The question here is at which strain along [001] under uniaxial stress the density of CsZn4P3 (P4/mmm) reaches 4.52 g/cm³, within 0.01 g/cm³. We answer it with MACE-MPA-0 calculations in MACE 0.3.16. Only a fixed set of settings is available for runs, namely -1.2, 0, +1.2 and +2.4 %.

We start at 0 % and get 4.55 g/cm³. The value so far is too high. Since stretching a crystal usually lowers its density, the next setting to try is +1.2 %, and it gives 4.52 g/cm³. That lands within the tolerance, so we are done after two runs.